## Selection of crystals that contain tellurium by band gap

Among 10 crystals that contain tellurium, one with a band gap of 2.29 eV, within 0.09 eV, was sought. Candidates were calculated one after another with PBEsol+D3(BJ), using GPAW 26.7.0. Structural relaxation had been done beforehand with r2SCAN.

Below, the already known mean atomic mass is listed for every candidate.

| candidate | mean atomic mass (u) |
|---|---|
| Ag6SbPTe6 (R3m) | 111.83 |
| ZnHg5Te6 (I222) | 152.83 |
| GaIn3Te4 (Pmmm) | 115.57 |
| B2Te5 (I4/m) | 94.23 |
| Cd3HgTe4 (P-43m) | 131.03 |
| CdCu2SiTe4 (Aem2) | 97.25 |
| SrTe2C2N2 (C2/c) | 56.41 |
| HgCdTe2 (Pmc2_1) | 142.05 |
| Be2TeSe (I-42d) | 56.15 |
| Ag2HgSnTe4 (Amm2) | 130.68 |

For crystals that contain tellurium, earlier results indicated that the band gap was mostly smaller where the mean atomic mass was higher. This rule guided the search.

First, B2Te5 was taken, giving a band gap of 0.82 eV. Too low. The search moved to a lower mean atomic mass and chose Be2TeSe, at 56.15 u, which gave 3.59 eV. Too high. The search moved to a higher mean atomic mass and chose SrTe2C2N2, at 56.41 u, which gave 2.30 eV. With this result the crystal sought was found, and no further candidates were calculated.